# Band gap of crystals that contain lead: search for a target value

Calculations with SCAN+rVV10 in VASP were made, one candidate at a time, to find which of 14 crystals that contain lead had a band gap of 2.43 eV within 0.10 eV. For each candidate the formation energy was known from earlier calculations, as listed in the following table.

| candidate | structure | formation energy (eV/atom) |
|---|---|---|
| PbSe2 | Pbcn | −0.260 |
| SrPbO2 | Pmc2_1 | −2.142 |
| CoPb2 | I4/mcm | 0.373 |
| PbSe | CsCl type | −0.311 |
| PbS2 | I4/mcm | −0.413 |
| Si3Ge3PbC | P3m1 | 0.327 |
| Ba4PbO5 | I4/m | −2.537 |
| Pb2SeS | R-3m | −0.590 |
| PbO2 | rutile | −0.968 |
| CaSn2PbO6 | P4/mmm | −1.994 |
| Pb2SeS | P-4m2 | −0.317 |
| PbF3 | Fm-3m | −2.191 |
| TaPb2BiO6 | Pmm2 | −1.819 |
| SiSnPb2P4 | I-4 | 0.080 |

The choice was guided by earlier results for crystals that contain lead, in which a higher formation energy mostly went with a smaller band gap.

The first candidate was TaPb2BiO6, with a band gap of 1.53 eV.

This was too low, so a crystal with a lower formation energy came next: PbF3, whose formation energy was −2.191 eV/atom. It gave 2.24 eV.

The result was too low. Next came Ba4PbO5, with a lower formation energy of −2.537 eV/atom, which gave 2.49 eV.

This one fell within the tolerance and was taken as the result of the search for 2.43 eV.